# Search over share of Te replaced by Se for a specified mean nearest-neighbour distance of NaSc2AgTe4 (P4/mmm)

The aim is to find the share of Te replaced by Se that brings the mean nearest-neighbour distance of NaSc2AgTe4 (P4/mmm) to 2.817 Å, within a tolerance of 0.010 Å. The calculations are carried out with PBE in VASP. The accessible settings are limited to 0, 25, 50, 75 and 100 %, and the answer is therefore confined to these values.

A first calculation was made at 0 %. It gave 2.973 Å. Because the first run was made at the extreme setting and its result was too high, the search can proceed in one direction only. The run at 50 % followed and gave 2.865 Å. According to a linear estimate based on the last two runs, the target lies at about 72 %. The nearest possible setting is 75 %, and it gave 2.820 Å. The result at 75 %, 2.820 Å, falls within the tolerance. The target of 2.817 Å was thus met after three runs.